**Which biaxial strain in the (001) plane gives K2PdF4 (I4/mmm) the wanted mean nearest-neighbour distance**

We search for the biaxial strain in the (001) plane that brings the mean nearest-neighbour distance of K2PdF4 (I4/mmm) to 2.2762 Å, allowing 0.0002 Å, using PBE in VASP. Calculations can be done at -3, -2, -1 and 0 % only, which sets the resolution of the answer.

Starting from 0 %, the calculation returns 2.2686 Å. Run one was made at the edge of the available settings. Its value was too low, which leaves settings on one side only. Setting -1 % comes next and gives 2.2717 Å. A linear estimate from the last two runs puts the target near -2.5 %. We run at -2 %, the closest available setting, and obtain 2.2761 Å. The result is close enough to 2.2762 Å, and no further runs are needed.